The share of Se replaced by S at which HgSe (wurtzite) reaches a target density

This section looks at the density of HgSe (wurtzite). We look for the share of Se replaced by S where it equals 7.758 g/cm³, within 0.020 g/cm³. All runs use r2SCAN in the unnamed code. Only the following settings are possible for the runs: 0, 25, 50, 75 and 100 %.

The first result, at 75 %, is 7.543 g/cm³. This is too low. One run does not show which way to go. So we make a second run at 100 %. It gives 7.411 g/cm³.

A linear estimate from the last two runs gives about 34 %. The closest setting we have is 25 %. The run there gives 7.757 g/cm³. So the target of 7.758 g/cm³ is met within the tolerance. It took three runs.